The task is set for BeS (zinc blende). At which share of S replaced by Br does its distance to the site's neighbours come to 2.10 Å, within 0.02 Å? Calculations with r2SCAN in the unnamed code are used to answer this. No settings other than 0, 3.7, 6.25 and 12.5 % can be used for the runs.

The search is started at 12.5 %. The result is 2.49 Å. Too high a value was returned by the first run. That run had been made at an extreme setting. For this reason the remaining candidates all lie on one side, and 3.7 % is taken next. The result is 2.36 Å.

The step went the right way. It fell short, so 0 % is taken next. It gives 2.11 Å. With this, the tolerance is met after three runs. No further runs are made.